Selecting among crystals that contain zinc a crystal with a prescribed formation energy

From 12 crystals that contain zinc, a crystal is to be identified whose formation energy is -0.8014 eV/atom, within 0.0500 eV/atom. The formation energy is obtained one candidate at a time from PBEsol calculations in VASP. Earlier calculations give the following values of mean nearest-neighbour distance for the candidates.

```
candidate,mean nearest-neighbour distance (Å)
MgZn3Cl8 (P1),2.270
ZnNiO2 (R-3m),2.095
Zn4GeBr4 (P-43m),2.628
ZnCuAgSnSe4 (C2),2.455
Zn6TeSeS4 (P3m1),2.351
HfZn2 (cubic Laves),2.704
Zn5SeS4 (R3m),2.331
Li2ZnIr (F-43m),2.564
Zn2Pb3Se2S3 (Cm),2.481
EuZn2AsP (P3m1),2.558
Rb2CaZnF6 (P4/mmm),2.252
Zn2HgPb (F-43m),3.029
```

Earlier results for crystals that contain zinc show that those with a larger mean nearest-neighbour distance mostly have a higher formation energy. This guides the choice of candidates.

For ZnNiO2, the first candidate, the calculation gives -0.9905 eV/atom. Since the value is too low, a candidate with a larger mean nearest-neighbour distance is chosen, namely MgZn3Cl8 (2.270 Å). The calculation gives -1.3240 eV/atom. Against the rule of thumb, the result for MgZn3Cl8 lies further from the target. Evidently the mean nearest-neighbour distance does not account for everything, and the search goes on. As the value falls short of the target, the next candidate should have a larger mean nearest-neighbour distance. This is ZnCuAgSnSe4, at 2.455 Å, which gives -0.3377 eV/atom. The last two results suggest, by a linear estimate, a mean nearest-neighbour distance of about 2.368 Å. Zn6TeSeS4 is closest among those left, at 2.351 Å. It yields -0.6767 eV/atom. The last two results, joined by a straight line, point to a mean nearest-neighbour distance of about 2.313 Å. The nearest candidate left is Zn5SeS4 (2.331 Å), which gives -0.7764 eV/atom. As this agrees with the target value of -0.8014 eV/atom within the tolerance, this crystal is the one sought.